The aim is to find the biaxial strain in the (001) plane at which ZnO2 (Pa-3) has a mean nearest-neighbour distance of 1.678 Å, to within 0.002 Å. Each trial setting is calculated with AM05 using SIESTA. Runs are available at -4.5, -3, -1.5 and 0 % and at no other settings.

The first run, at -4.5 %, gives 1.655 Å.
The value obtained so far is too low. Since stretching a crystal usually moves its atoms apart, the next run uses -1.5 %, which gives 1.678 Å.
That is within the tolerance, and the search stops here, after two runs in total.